**GeO2 (rutile): choice of biaxial strain in the (001) plane for a target strain normal to the plane**

This entry looks for the biaxial strain in the (001) plane at which GeO2 (rutile) has a strain normal to the plane of -1.2 %, within 0.1 %. The runs use CHGNet 0.3.0 in the chgnet package. Only -2, -1, +1 and +2 % can be used as settings.

The search starts at +1 %. The result there is -0.6 %. The value so far is too high. It is known that a crystal that is stretched in a plane usually gets thinner across it. The next setting is therefore +2 %. It gives -1.2 %. This lies close enough to the target of -1.2 %. The search stops after two runs.